# Searching crystals that contain oxygen for a target density of states near the Fermi level

Among 11 crystals that contain oxygen, we look for one with a density of states near the Fermi level of 0.380 states/eV per atom, to within 0.020 states/eV per atom. Candidates are calculated one after another with LDA in GPAW. Before the search, the volume per atom of each candidate is known from previous calculations, as listed below.

| candidate | volume per atom (Å³) |
|---|---|
| NbWO4 (I-4m2) | 10.7 |
| BaCu3O4 (Cmmm) | 14.3 |
| ZrNbO4 (P-4m2) | 10.3 |
| NbSnPb2O6 (P4/mmm) | 13.0 |
| VCoO4 (Cmmm) | 8.8 |
| Cu2GeSnO6 (R3) | 10.2 |
| CdO (rock salt) | 12.4 |
| BaSrCuO3 (Imm2) | 15.1 |
| MoO2 (P4_2/mnm) | 10.5 |
| Pb2SO (R-3m) | 20.4 |
| IrO2 (fluorite) | 9.5 |

Among crystals that contain oxygen, a larger volume per atom mostly goes with a lower density of states near the Fermi level, as earlier results show. The search uses this to pick candidates.

1. First comes ZrNbO4, whose density of states near the Fermi level is 0.606 states/eV per atom.
2. Above the target: the next choice is BaCu3O4, with a larger volume per atom of 14.3 Å³, giving 0.373 states/eV per atom.

Its value matches the target of 0.380 states/eV per atom within the tolerance, so this is the crystal we were looking for.